# Which biaxial strain in the (0001) plane gives the wanted mean nearest-neighbour distance for SrZrN2 (R-3m)

The question was which biaxial strain in the (0001) plane brings the mean nearest-neighbour distance of SrZrN2 (R-3m) to 2.3863 Å, give or take 0.0030 Å. I answered it with MACE-MPA-0 runs in MACE. Keep in mind that the settings are limited to 0, +1.2, +2.4 and +3.6 %.

First I tried 0 %. The result was 2.3785 Å. The value is too low. From physics, stretching a crystal usually moves its atoms apart. So the next run uses +1.2 %. The result is 2.3934 Å. 0 % and +1.2 % are neighbours among the settings. The target of 2.3863 Å lies between their results, but neither is within the tolerance. The closest is +1.2 %, with 2.3934 Å. A straight line between the two reaches the target at about +0.6 %.